UPET calculations with PET-OMat-S guide the search. The target is a volume per atom of 16.093 Å³ for Ga2PN (Cm), within 0.010 Å³. We vary the strain along [100] under uniaxial stress. Only a fixed set of settings is available: -1, 0, +1 and +2 %.

We begin with 0 %. This gives 15.908 Å³. Here stretching a crystal usually gives it more volume. Our result is too low, so +2 % is the sensible next step. It yields 16.087 Å³. That is close enough to 16.093 Å³, and we stop here after two runs.